The goal is a substitution energy of 2.21 eV, within 0.06 eV. The candidates are 11 gold-doped crystals. We calculate them one after the other with PBEsol, using VASP.

We already know the distance to the site's neighbours of every candidate from earlier calculations:

```json
[
  {"candidate": "CdZnS2", "crystal structure": "P-4m2", "defect": "Au-doped, cell of 32 atoms", "mean distance to neighbours (Å)": 2.45},
  {"candidate": "CoSi2", "crystal structure": "fluorite", "defect": "Au-doped, cell of 24 atoms", "mean distance to neighbours (Å)": 2.50},
  {"candidate": "Al2CuPt", "crystal structure": "P4mm", "defect": "Au-doped, cell of 32 atoms", "mean distance to neighbours (Å)": 2.74},
  {"candidate": "SrZn2P2", "crystal structure": "P-3m1", "defect": "Au-doped, cell of 30 atoms", "mean distance to neighbours (Å)": 2.53},
  {"candidate": "YRh2Si2", "crystal structure": "I4/mmm", "defect": "Au-doped, cell of 25 atoms", "mean distance to neighbours (Å)": 2.50},
  {"candidate": "MgCd3S4", "crystal structure": "R3m", "defect": "Au-doped, cell of 32 atoms", "mean distance to neighbours (Å)": 2.47},
  {"candidate": "In2Pt", "crystal structure": "antifluorite", "defect": "Au-doped, cell of 24 atoms", "mean distance to neighbours (Å)": 2.82},
  {"candidate": "Co2PdPtSi4", "crystal structure": "Pm", "defect": "Au-doped, cell of 32 atoms", "mean distance to neighbours (Å)": 2.62},
  {"candidate": "TaCo2", "crystal structure": "cubic Laves", "defect": "Au-doped, cell of 24 atoms", "mean distance to neighbours (Å)": 2.46},
  {"candidate": "In2CdSe4", "crystal structure": "P-42m", "defect": "Au-doped, cell of 28 atoms", "mean distance to neighbours (Å)": 2.56},
  {"candidate": "PdTe", "crystal structure": "NiAs type", "defect": "Au-doped, cell of 32 atoms", "mean distance to neighbours (Å)": 2.85}
]
```

Earlier results for gold-doped crystals show a pattern. Those with a larger distance to the site's neighbours mostly have a lower substitution energy. This guides our choice. We start with Au-doped Al2CuPt. Its substitution energy comes out as 0.96 eV. The value is below the target. So the next crystal should have a smaller distance to the site's neighbours. Au-doped In2CdSe4 has 2.56 Å, and it gives 1.98 eV. The linear estimate for the distance to the site's neighbours is about 2.52 Å. No crystal left matches it exactly. Au-doped SrZn2P2 comes closest with 2.53 Å and gives 0.77 eV. Au-doped SrZn2P2 gives a result further from the target. This contradicts the rule of thumb. Other things besides the distance to the site's neighbours matter. We keep searching. Because the result is too low, Au-doped CdZnS2 is calculated next, as its distance to the site's neighbours of 2.45 Å is smaller. It gives 2.19 eV. The search ends here, after four runs. This is the crystal we looked for.